We look for the pressure that gives TiWN2 (R-3m) a lattice parameter a of 2.971 Å, within 0.001 Å, using PBEsol calculations in SIESTA. The available runs cover 0, 1.5, 3 and 6 GPa and nothing in between.

A first run at 0 GPa returns 2.987 Å.
The value so far is too high. Since pressure usually shortens the lattice parameters, the next setting to try is 3 GPa, which gives 2.979 Å.
A linear estimate from the last two results points to about 6.0 GPa. We run the nearest available setting, 6 GPa, and get 2.971 Å.
The value meets the target of 2.971 Å within the tolerance. The search is complete after three runs.